Here the goal is a volume per atom of 28.782 Å³ for Se2C (Pa-3), within 0.200 Å³, and the setting to vary is pressure. All runs use rVV10 in the unnamed plane-wave code. Settings other than 0, 0.5, 1, 1.5 and 2 GPa could not be run, so only those values are covered.

I began at 0.5 GPa and got 27.672 Å³.

The value so far is too low. Since pressure lowers the volume per atom, the next setting to try is 0 GPa, which gave 28.921 Å³. That matches 28.782 Å³ within tolerance, so the search is done.